# Screening crystals of space group I-4 for a chosen formation energy

Goal: among 13 crystals of space group I-4, find one whose formation energy is -2.7586 eV/atom within 0.1000 eV/atom. Calculations use PBEsol in Quantum ESPRESSO 7.5, one crystal at a time.

The table lists the known mean atomic mass of every candidate.

| candidate | mean atomic mass (u) |
|---|---|
| Hf5SiN8 | 74 |
| MgAg2SiSe4 | 73 |
| YAl2InN4 | 39 |
| ZrTi2SnO8 | 36 |
| ZnAlGaO4 | 32 |
| KLaZrSnO6 | 48 |
| Na4VO4 | 23 |
| In4As2PN | 82 |
| TiSiO4 | 23 |
| MgAg2GeS4 | 55 |
| BaSrZrTiO6 | 46 |
| In2CdSe4 | 94 |
| LiGeBO4 | 22 |

In crystals of space group I-4, a higher formation energy mostly goes with a higher mean atomic mass, according to earlier results. This guides the search. The search begins with Hf5SiN8. The result is -1.5082 eV/atom. Above target. BaSrZrTiO6 has a lower mean atomic mass, 46 u, and gives -3.3094 eV/atom. From the last two results, a straight line gives about 55 u for the mean atomic mass. We take MgAg2GeS4 (55 u) and get -0.5503 eV/atom. The linear estimate is a mean atomic mass of about 48 u. The closest remaining candidate is KLaZrSnO6, at 48 u, which gives -2.7204 eV/atom. This crystal fits, and the search is done after four runs.